# Tuning the transverse strain of Na2MgSe2 (Ibam) by strain along [001] under uniaxial stress

Target: a transverse strain of 0.274 % for Na2MgSe2 (Ibam), within 0.050 %. Calculations with PBEsol in GPAW search over strain along [001] under uniaxial stress. The search is limited to runs at -2.4, -1.2, +1.2 and +2.4 %.

Starting at +1.2 % gives -0.235 %.

The value so far is too low. Since a crystal that is stretched in one direction usually shrinks across it, the next run uses -1.2 %, which gives 0.248 %.

The result lies within tolerance, and the search is complete after two runs.